# Screening crystals that contain tungsten for a chosen density

Among 13 crystals that contain tungsten, I looked for one with a density of 9.9 g/cm³ (within 0.2 g/cm³), calculating the candidates one after another with PET-MAD-S 1.6 in UPET. The mean atomic mass, known beforehand for all candidates, is given in the table below.

| candidate | structure | mean atomic mass (u) |
|---|---|---|
| In2WO6 | P4_2/mnm | 56.6 |
| Hf2TiWSi8 | C222 | 67.8 |
| CuWPb2O6 | I4/m | 75.8 |
| GaW4Se8 | F-43m | 110.5 |
| W3Mo2N5 | P-6m2 | 81.3 |
| ReWMoO9 | P3m1 | 50.8 |
| Zr2TiWSi8 | C222 | 53.2 |
| LiLaW2O8 | I-4 | 53.5 |
| AlWO4 | C2/m | 45.8 |
| Zr3WO8 | P1 | 48.8 |
| Ga5W2 | P4/mbm | 102.3 |
| Zr3W3C5 | Cm | 80.5 |
| W3GeO8 | Pmmm | 62.7 |

Earlier results for crystals that contain tungsten show that those with a higher mean atomic mass mostly have a higher density, which helps guide the choice of the next candidate.

Starting with W3Mo2N5, the calculation gives 13.4 g/cm³. As the result lies above the target, the search continues with AlWO4, where the mean atomic mass is lower at 45.8 u, and obtains 7.7 g/cm³. Following a linear estimate based on the last two results, a mean atomic mass near 59.5 u should hit the target. Among the candidates left, In2WO6 (56.6 u) is nearest and gives 7.6 g/cm³. For In2WO6 the value went the wrong way despite the rule of thumb, which shows that the mean atomic mass alone does not decide the outcome. Even so, the search goes on. Being too low, this calls for a candidate with a mean atomic mass that is higher. Zr3W3C5, at 80.5 u, gives 10.6 g/cm³. Drawing a straight line through the two most recent results suggests a mean atomic mass near 74.9 u, so the next candidate is CuWPb2O6, with 75.8 u, which yields 9.8 g/cm³. Since this meets the target value 9.9 g/cm³, the search is finished.